My aim was to find the biaxial strain in its plane for which the mean nearest-neighbour distance of SnS2 (single layer) comes to 2.605 Å with an accuracy of 0.002 Å. I did this with r2SCAN in GPAW. Runs were possible only at 0, +1.5, +3 and +4.5 %, so I had to choose from these values.

At +1.5 %, where I began, the value came out as 2.589 Å. The value so far was too low. Since stretching a crystal usually moves its atoms apart, I moved to +4.5 %, which gave 2.620 Å. A linear estimate from the last two runs put the target at about +3.0 %. I could not use that value exactly, so I ran +3 % instead and obtained 2.604 Å. Because this result is within the tolerance of the target, I did not need any further runs.